Screening crystals that contain strontium for a target formation energy

This search covers 11 crystals that contain strontium. The target is a formation energy of -1.2368 eV/atom, within 0.0900 eV/atom. r2SCAN calculations in GPAW are run for one candidate at a time. For every candidate, the mean atomic mass is known in advance. It is listed below.

| candidate | structure | mean atomic mass (u) |
|---|---|---|
| Sr2ZrTiO6 | P4/mmm | 41.0 |
| SrVN2 | P2_1/c | 41.6 |
| SrTl2PbI6 | C2/m | 146.5 |
| BaSrCuP2 | Cmc2_1 | 70.1 |
| SrCaHfTiO6 | F-43m | 45.0 |
| BaSrTiNbO6 | F-43m | 46.2 |
| SrMnSbF | P4/nmm | 70.8 |
| SrAl2B2O7 | R32 | 22.9 |
| Sr2CuS3 | Immm | 55.8 |
| SrNbTlWO6 | F-43m | 66.5 |
| Sr2MgWO6 | P4/mbm | 47.9 |

Earlier results for crystals that contain strontium show that those with a higher mean atomic mass mostly have a higher formation energy. This trend guides the choice of candidates. The first candidate is SrCaHfTiO6. Its formation energy comes out as -3.4619 eV/atom. The result falls short of the target. So we choose SrTl2PbI6, whose mean atomic mass is higher at 146.5 u. Its result is -1.2708 eV/atom. This matches the target of -1.2368 eV/atom within the tolerance. It is the crystal that was sought.